The goal is the pressure at which BP (zinc blende) has a volume per atom of 9.91 Å³, to within 0.08 Å³. Runs use LDA in the unnamed plane-wave code. Settings available for runs: -2, -1, 0, 0.9, 2.1, 4.5, 9, 15, 22.5 and 30 GPa. Intermediate values are not covered.

Starting at 0 GPa, the result is 11.32 Å³. The current result is too high, and pressure lowers the volume per atom. The search therefore moves to 9 GPa and obtains 10.80 Å³.

From a linear estimate the target lies at about 24.40 GPa. Running at the nearest setting, 22.5 GPa, yields 10.19 Å³. The last two runs, joined by a straight line, point to about 28.70 GPa. The closest setting we can use is 30 GPa, giving 9.91 Å³. This matches the target of 9.91 Å³ within tolerance. The search stops after four runs.